Which biaxial strain in the (0001) plane brings the volume per atom of Na2AgI3 (P-3m1) to 30.594 Å³, within 0.030 Å³, was established by successive PBEsol calculations with VASP. Only the settings -0.8, 0, +0.8 and +1.6 % can be examined, as the runs are restricted to these values.

At −0.8 %, the initial run yields 30.380 Å³. Because stretching a crystal usually gives it more volume, a result that is too low points to the side of the range where +0.8 % lies, and the run at that setting gave 30.837 Å³. A linear estimate based on the two most recent runs places the target near −0.05 %, so the next calculation is made at 0 %, the closest available setting. It yields 30.611 Å³. That result falls within the tolerance, which brought the search to an end.